Which of 10 films that contain nitrogen has a band gap of 1.371 eV, to within 0.100 eV? I answer it with HSE06 in the unnamed code, one candidate after another. The mean nearest-neighbour distance of each candidate is known from earlier calculations and appears in the table below.

```
candidate       crystal structure    film  mean nearest-neighbour distance (Å)
SrN6(010)                    Fddd  14.4 Å                                 1.38
TaZn2N3(100)               Cmc2_1  14.6 Å                                 1.94
Mg3N2(11-20)                 R-3c   8.1 Å                                 2.03
CdGeN2(010)                Pna2_1  13.7 Å                                 1.92
MgCN2(11-20)             P6_3/mmc   8.1 Å                                 1.44
GeN2(001)                    Pa-3   4.7 Å                                 1.60
Ba3ZnN2O(110)              P4/mmm  14.4 Å                                 2.27
La2SeNF(110)                 C2/m  15.1 Å                                 2.45
Ba2ZnAsN(010)              P2_1/m   8.3 Å                                 2.24
MgZn2N2(10-11)              P-3m1   7.7 Å                                 2.07
```

For films that contain nitrogen, earlier results show the band gap mostly falling as the mean nearest-neighbour distance rises. I use this to pick the next candidate.

I start with Ba3ZnN2O(110), which gives 1.257 eV.

The value is too low. Next is Ba2ZnAsN(010), with a smaller mean nearest-neighbour distance of 2.24 Å, and it gives 1.341 eV.

That is within the tolerance, so this is the crystal the search was for.